I wanted to find, among 11 crystals that contain copper, one with a density of 7.464 g/cm³ give or take 0.400 g/cm³. Each candidate was calculated in turn with PBE in GPAW 26.7.0.

The mean atomic mass is already known for every candidate, as listed below.

| candidate | mean atomic mass (u) |
|---|---|
| Al2Cu2Se3S (C2) | 56.25 |
| CuSe (rock salt) | 71.26 |
| CuRu (CsCl type) | 82.31 |
| NiCuAg2Au4Sn4 (C2/m) | 133.39 |
| Cu3Pt7 (C2) | 155.62 |
| YTaCu8Ag2 (R3m) | 82.83 |
| Hf4CuAu (C2/m) | 162.41 |
| AlGaCu2Te4 (I-4) | 91.77 |
| GaCuSeS (Cc) | 61.08 |
| ScCuSeO (Pmm2) | 50.87 |
| CdCu5 (P6/mmm) | 71.69 |

Among crystals that contain copper, a higher mean atomic mass has mostly gone with a higher density in earlier results. I relied on that when picking candidates.

First I calculated ScCuSeO and got 5.163 g/cm³. That is too low. The next candidate has a higher mean atomic mass. It is CdCu5, at 71.69 u, and it gives 8.249 g/cm³. The straight line through the last two points hits the target around a mean atomic mass of 66.39 u. CuSe is closest among the rest, with 71.26 u, and gives 6.936 g/cm³. I'm wrapping this up after three runs without finding a suitable crystal. The results and the search rule both put the mean atomic mass I need between 71.26 u and 71.69 u, with 7.464 g/cm³ as the goal. Of the remaining candidates, none lies in that interval. The best I have is CuSe, which came out at 6.936 g/cm³.